At which biaxial strain in the (001) plane does WMo (Cmmm) attain a Fermi velocity of 8.010 ×10⁵ m/s within 0.008 ×10⁵ m/s? I address this question with PBEsol in VASP. The settings available to me were -4.5, -3, -1.5 and 0 %, and I have no results in between.

At −1.5 %, the first calculation yields 7.933 ×10⁵ m/s. This is too low, and a single run does not show which direction to take, so I run a second calculation at 0 %. It gives 7.764 ×10⁵ m/s. As the last step moved away from the target, the next run is at −4.5 %, on the other side. The result is 8.031 ×10⁵ m/s. I take −3 % next, between −4.5 % and −1.5 %, whose results lie on either side of the target. It gives 8.012 ×10⁵ m/s. This matches the target of 8.010 ×10⁵ m/s within the tolerance, so I stopped the search after four runs.